### Candidates for a target net spin moment per atom among films with (110) faces that contain silicon

Sought: a crystal, out of 8 films with (110) faces that contain silicon, whose net spin moment per atom is within 0.010 μB of 1.535 μB. Method: r2SCAN. Program: the unnamed code. One candidate per run. Structures: relaxed with PBEsol prior to the calculations reported here. Table: density of states near the Fermi level of the candidates, from earlier calculations.

| candidate | crystal structure | film | DOS within 0.2 eV of the Fermi level (states/eV per atom) |
|---|---|---|---|
| MnFePdSi(110) | F-43m | 4.1 Å | 0.576 |
| MnFeCoSi(110) | – | 8 Å, Fe at the surface | 0.748 |
| MnCoNiSi(110) | – | 8 Å, Ni at the surface | 0.464 |
| Mn2FeCoPd2Si2(110) | – | 8 Å, Co at the surface | 0.409 |
| MnCo2Si(110) | Heusler | 5.9 Å | 0.526 |
| Mn2FeCuPd2Si2(110) | – | 8 Å, Cu at the surface | 0.404 |
| Mn2CrFePd2Si2(110) | – | 8 Å, Cr at the surface | 0.510 |
| MnCoRhSi(110) | – | 8 Å, Rh at the surface | 0.413 |

Among films with (110) faces that contain silicon, a higher density of states near the Fermi level mostly goes with a larger net spin moment per atom, according to earlier results. The choice of the next candidate follows this trend.

MnCoRhSi(110) is taken first. Result: 1.205 μB.

Too low. Moving to a higher density of states near the Fermi level, MnFePdSi(110) (0.576 states/eV per atom) is calculated next and gives 1.540 μB.

This is within the tolerance of the target, so this crystal is the one sought.